Candidate search for a given surface energy among films with (11-20) faces

Target: a surface energy of 0.94 J/m², within 0.05 J/m², among 12 films with (11-20) faces. Candidates are calculated one at a time with PET-OMAD-S in UPET 0.3.1. Mean nearest-neighbour distance from earlier calculations, by candidate:

| candidate | crystal structure | film | mean nearest-neighbour distance (Å) |
|---|---|---|---|
| CdSnAsP(11-20) | R3m | 4.2 Å | 2.5124 |
| AlGaSbP(11-20) | R3m | 6.3 Å | 2.4242 |
| SiGe4C3(11-20) | P3m1 | 8.4 Å | 1.9361 |
| SrPbCl4(11-20) | R-3m | 7.5 Å | 2.9138 |
| CuRhO2(11-20) | R-3m | 4.6 Å | 1.8354 |
| MgCdSe2(11-20) | P3m1 | 4.3 Å | 2.5310 |
| Ge2SnPb3C2(11-20) | P3m1 | 4.1 Å | 2.3383 |
| PtTeSe(11-20) | P3m1 | 7.8 Å | 2.5044 |
| AlGa4P5(11-20) | R3m | 5.8 Å | 2.3295 |
| NbMoN2(11-20) | P-6m2 | 8.7 Å | 2.0960 |
| Hg2AsI(11-20) | R3m | 4.4 Å | 2.5945 |
| Cd2HgTeS2(11-20) | P3m1 | 6.4 Å | 2.5343 |

For films with (11-20) faces, earlier results indicate that surface energies mostly fall as mean nearest-neighbour distances rise. Candidates are chosen accordingly.

SiGe4C3(11-20) is calculated first: 1.01 J/m². Too high. Next is NbMoN2(11-20), with the larger mean nearest-neighbour distance of 2.0960 Å, giving 2.39 J/m². The value for NbMoN2(11-20) departs from the target, against expectation from mean nearest-neighbour distance. Other factors matter. The search continues. A candidate with a larger mean nearest-neighbour distance should bring the value down. The next one is SrPbCl4(11-20), whose mean nearest-neighbour distance is 2.9138 Å, and it gives 0.27 J/m². From a straight line through the last two points, the target corresponds to a mean nearest-neighbour distance of about 2.6553 Å. Hg2AsI(11-20), at 2.5945 Å, comes nearest among those left and yields 0.07 J/m². Hg2AsI(11-20) moves the value away from the target. The rule of thumb fails here, and mean nearest-neighbour distance is not the only factor. The search continues. To bring the value up I chose Ge2SnPb3C2(11-20), with a smaller mean nearest-neighbour distance (2.3383 Å). It gives 0.54 J/m². That is too low. Next comes a crystal with a smaller mean nearest-neighbour distance: AlGa4P5(11-20), at 2.3295 Å. It gives 0.95 J/m². This is the crystal that was sought. The search ends.